Searching point defects in crystals that contain arsenic for a target change in volume per atom

Among 12 point defects in crystals that contain arsenic, we seek one whose change in volume per atom equals 1.45 % within 0.20 %. The change in volume per atom is computed with LDA in Quantum ESPRESSO 7.5, for a single candidate per run.

For each candidate, the distance to the site's neighbours is known from previous calculations, as listed here.

| candidate | crystal structure | defect | mean distance to neighbours (Å) |
|---|---|---|---|
| InAs | zinc blende | 25% Mn | 2.394 |
| Al2AsP | P-4m2 | S-doped, cell of 32 atoms | 2.416 |
| Ga5As4P | I-4 | In-doped, cell of 30 atoms | 2.567 |
| In2Pt10AsP | Pmmm | 10% Ga | 2.789 |
| Al2In2As3P | Pm | 12.5% Pb | 2.725 |
| GaIn5As3N3 | P31m | 20% Ge | 2.420 |
| As | R-3m | 12.5% Pb, +2.4% biaxial strain in the (0001) plane | 2.755 |
| AlGa2AsP2 | P3m1 | Pb-doped, cell of 24 atoms | 2.652 |
| Ga3InAs4 | P-43m | 25% Si | 2.425 |
| GaIn5As3P3 | P3m1 | Sn-doped, cell of 48 atoms | 2.561 |
| Ga6As5P | P3m1 | Hg-doped, cell of 36 atoms | 2.522 |
| AlIn3As3P | R3m | 16.7% Mg | 2.580 |

Earlier results for point defects in crystals that contain arsenic show that those with a larger distance to the site's neighbours mostly have a larger change in volume per atom. This guides the choice of the next candidate. Run 1: Hg-doped Ga6As5P, which gives 0.96 %. We are below the target and go to a larger distance to the site's neighbours: the calculation for Sn-doped GaIn5As3P3, with a distance to the site's neighbours of 2.561 Å, yields 0.42 %. Sn-doped GaIn5As3P3 does not follow the rule of thumb: its result lies further from the target. This shows that the distance to the site's neighbours is not all that matters. The search continues. Since we are below the target, we move to a larger distance to the site's neighbours. AlIn3As3P with 16.7% Mg, at 2.580 Å, gives -0.62 %. Against expectation, the value for AlIn3As3P with 16.7% Mg moved away from the target. We keep in mind that the distance to the site's neighbours is only a rough guide and carry on. Since we are below the target, we move to a larger distance to the site's neighbours. Al2In2As3P with 12.5% Pb, at 2.725 Å, gives 1.34 %. This value matches the target of 1.45 %, so the crystal is the one sought, and we stop here.